## Which of the crystals that contain germanium has the wanted longitudinal speed of sound

Which of 12 crystals that contain germanium has a longitudinal speed of sound of 6.8 km/s, within 0.1 km/s? We calculate the longitudinal speed of sound one candidate at a time with r2SCAN in GPAW 26.7.0. We already have the mean atomic mass for each crystal, listed below.

```
candidate          structure  mean atomic mass (u)
Si2Ge5C                P-42m                 53.92
CsGeI3      cubic perovskite                117.25
Ga2GeSe                I-42d                 72.76
LiInGe          half-Heusler                 64.80
Li2Ga2SiGe             P-4m2                 42.34
CdGeAs2                I-42d                 83.72
Si11Ge                  Pmm2                 31.80
NbGe2                 P6_222                 79.39
TaGe               rock salt                126.79
Be2Ge           antifluorite                 30.22
GeSnTe2               P4/mmm                111.63
Si3Ge5                  Amm2                 55.93
```

For crystals that contain germanium, those with a higher mean atomic mass mostly have a lower longitudinal speed of sound. We use this to choose the next candidate.

First candidate: LiInGe, with 4.6 km/s. That falls short. A lower mean atomic mass should help, so we take Be2Ge with 30.22 u. It yields 6.8 km/s. That matches 6.8 km/s. The search ends after two runs.